## Finding the biaxial strain in the (110) plane that gives B2PN (I-42d) a chosen Debye temperature

At which biaxial strain in the (110) plane does the Debye temperature of B2PN (I-42d) reach 1324 K, within 1 K? We answer this with PBEsol calculations in Quantum ESPRESSO. We can run the calculation only at 0, +0.5, +1 and +1.5 %.

A first calculation at 0 % returns 1332 K. With the first run at the outermost setting and its value too high, all remaining settings lie on a single side. The calculation therefore continues with +0.5 %, which yields 1324 K. Here the result reaches the target of 1324 K within the tolerance, and the search ends.